Tuning the volume per atom of TiMo7 (C2/m) by strain along [001] under uniaxial stress

The aim is to find the strain along [001] under uniaxial stress at which the volume per atom of TiMo7 (C2/m) reaches 14.820 Å³, within 0.007 Å³. This is determined by calculations with LDA in Quantum ESPRESSO. Results may be obtained at -3, -2, -1 and 0 %, but not at intermediate or other settings.

Starting at 0 %, the calculation gives 14.964 Å³.
At this stage the result was too high. It is known that stretching a crystal usually gives it more volume. Accordingly, the search moved to −2 %, where the calculated value was 14.868 Å³.
The straight line through the two most recent points crosses the target at about −3.0 %. A run at −3 %, the nearest available setting, gives 14.822 Å³.
This satisfies the tolerance. In total the search comprised three runs.